The question here is what biaxial strain in the (0001) plane brings the density of states near the Fermi level of NbSi2B (R3m) to 0.48 states/eV per atom, within 0.01 states/eV per atom. Runs with WC in SIESTA are used to find it. The geometries were not relaxed with the method used for the values here, but with PBEsol. The settings covered by the runs are -1.5, 0, +1.5 and +3 %. No other settings can be checked with this data.

The first run, at 0 %, gives 0.40 states/eV per atom.

Since the value is too low and the direction is not yet known, a second run is made at +3 %. The result is 0.52 states/eV per atom.

A linear estimate from the last two runs gives about +2.0 %. The next run is therefore at +1.5 %, the nearest available setting, and the result is 0.45 states/eV per atom.

The search ends without a match. Of the available settings, +1.5 % and +3 % are neighbours, and their results fall on either side of 0.48 states/eV per atom. Neither lies within the tolerance. The nearer one is +1.5 %, at 0.45 states/eV per atom. Interpolating linearly between them gives about +2.1 % for the target.